We look for the pressure that gives CaMoO3 (cubic perovskite) a density of 5.21 g/cm³, within 0.01 g/cm³, using PBEsol calculations in SIESTA. The available runs cover 0, 3, 6 and 12 GPa and nothing in between.

A first run at 0 GPa returns 5.07 g/cm³.

The value so far is too low. Since pressure raises the density, the next setting to try is 6 GPa, which gives 5.21 g/cm³.

The value meets the target of 5.21 g/cm³ within the tolerance. The search is complete after two runs.